Using SIESTA with BLYP, the density was computed candidate by candidate to find which of 11 crystals of space group Pm-3m comes to 7.032 g/cm³ within 0.300 g/cm³.

Each candidate's mean atomic mass, known before the search, is shown below.

```
candidate  mean atomic mass (u)
Ca3MgO                       32
Hf4BC3                       95
Mg3ZnN                       30
Lu3InC                      130
Sc3PbB                       71
ZnNi3N                       51
Cu3RhN                       62
Sr3MgO                       61
ZnCd3N                       83
Ba3MgO                       90
Sc3SnB                       53
```

The choice of candidates was guided by earlier results for crystals of space group Pm-3m, in which those with a higher mean atomic mass mostly show a higher density.

For Mg3ZnN, the first candidate, the result is 3.134 g/cm³.

Since the value is below the target, the next choice is Sc3PbB, whose mean atomic mass is higher at 71 u. The result is 5.498 g/cm³.

Next, Hf4BC3 is chosen, since its mean atomic mass of 95 u lies nearest to 98 u, where a straight line through the last two results meets the target. It gives 11.825 g/cm³.

From a straight line through the two most recent results, the target corresponds to a mean atomic mass of roughly 77 u. The nearest remaining candidate, ZnCd3N (83 u), gives 6.851 g/cm³.

This matches 7.032 g/cm³ within the tolerance, and the search ends with this crystal.